Which of 11 crystals that contain hafnium has a density of 9.76 g/cm³, within 0.20 g/cm³? We calculate the density with HSE06 in the unnamed plane-wave code, one candidate at a time. We know the mean atomic mass of all candidates in advance, as the table below shows.

```
candidate          mean atomic mass (u)
HfCdN2 (P3m1)                     79.73
HfTaWC3 (Imm2)                    96.55
HfCdN2 (I4_1/amd)                 79.73
HfInCu2 (Heusler)                105.10
HfVF6 (Fm-3m)                     42.93
Hf2TiC3 (I4/mmm)                  73.48
HfVSn2O8 (Immm)                   49.57
Hf4C3O (R-3m)                     95.75
Hf2TaC3 (I4/mmm)                  95.66
Hf2Nb4C3 (C2/m)                   84.96
HfS (NiAs type)                  105.28
```

Among crystals that contain hafnium, a higher mean atomic mass mostly goes with a higher density, as earlier results show. The search uses this relation to choose its candidates.

A first calculation, for HfVF6, returns 4.20 g/cm³. This result is too low, so we turn to a crystal with a higher mean atomic mass: Hf2Nb4C3, whose mean atomic mass is 84.96 u. It gives 9.67 g/cm³. This crystal matches the target 9.76 g/cm³ and ends the search after two runs.